Which of 12 crystals of space group Cm reaches a minimum optical phonon frequency of 78 cm⁻¹, within 4 cm⁻¹? PET-MAD-S 1.6 calculations in UPET test one candidate at a time.

Earlier calculations already provide the volumes per atom of the candidates, shown here:

| candidate | volume per atom (Å³) |
|---|---|
| Zn2Cd3Se2S3 | 24.097 |
| Zr3Ti3C2N4 | 11.114 |
| Li4Cu3Au3Ge2 | 16.134 |
| Si5Pb3 | 25.863 |
| TaNb5Sb6 | 21.380 |
| AlIn2As2P | 25.536 |
| VGaSb4S10 | 24.878 |
| MgCd5TeSe5 | 29.372 |
| Si3Ge3C | 17.991 |
| Ba2Ti2N3F3 | 14.464 |
| Cu4I3Cl | 25.244 |
| Si3PbC4 | 12.207 |

Earlier results for crystals of space group Cm show that a larger volume per atom mostly goes with a lower minimum optical phonon frequency, which guides the choice.

First up is Si5Pb3, at 36 cm⁻¹. To go up, the next choice is TaNb5Sb6, whose volume per atom of 21.380 Å³ is smaller. It gives 60 cm⁻¹. A straight line through the two latest results reaches the target at a volume per atom of about 18.018 Å³. Next is Si3Ge3C, the closest left at 17.991 Å³, giving 77 cm⁻¹. The result meets the target of 78 cm⁻¹, which ends the search with this crystal.